# Which strain along [0001] under uniaxial stress gives NbMoCN (P3m1) the desired Fermi velocity

For NbMoCN (P3m1), we search for the strain along [0001] under uniaxial stress that gives a Fermi velocity of 3.208 ×10⁵ m/s within 0.005 ×10⁵ m/s. The runs use LDA in FLEUR. The crystal structures were relaxed with r2SCAN beforehand. Calculations are available only at 0, +0.5, +1 and +1.5 %.

The first run, at 0 %, gives 3.300 ×10⁵ m/s. The search began at an end of the available settings. That result exceeds the target. The next candidate is +1 %, on the only side left. It yields 3.222 ×10⁵ m/s. The last step went the right way but not far enough. The next run, at +1.5 %, gives 3.199 ×10⁵ m/s. No setting meets the tolerance. The target of 3.208 ×10⁵ m/s lies between the results for +1 % and +1.5 %, two neighbouring settings. The closer one is +1.5 %, with 3.199 ×10⁵ m/s. A straight line between the two results reaches the target near +1.30 %.